## The elastic constant C44 of crystals of space group R3m that contain ruthenium: looking for a match

The task is to find, among 11 crystals of space group R3m that contain ruthenium, one whose elastic constant C44 equals 86.47 GPa to within 4.00 GPa. Candidates are calculated one after another with PET-OMat-S, using UPET. For each candidate, the volume per atom is already known from previous calculations:

| candidate | volume per atom (Å³) |
|---|---|
| NiCuRu2 | 12.81 |
| CoNiRu2Si8 | 14.16 |
| Ti2Al3PtRu4 | 14.11 |
| Zr2FeRuSe2 | 17.82 |
| TiCoRu3Si10 | 15.02 |
| ZnRuP2 | 19.11 |
| Ni2PtRu2Si10 | 14.72 |
| Al5NiRu | 14.69 |
| CrCd2Pt2Ru | 19.68 |
| CoIr2Ru2 | 13.60 |
| Ni2PdRu2Si10 | 14.68 |

Earlier results for crystals of space group R3m that contain ruthenium show that those with a larger volume per atom mostly have a lower elastic constant C44, and this guides the choice among the candidates.

For Al5NiRu, the first crystal examined, the result is 31.73 GPa. The last result lies below the target, which points to a crystal with a smaller volume per atom. NiCuRu2, at 12.81 Å³, produces 85.57 GPa. This crystal fulfils the requirement, and no further candidates need to be examined.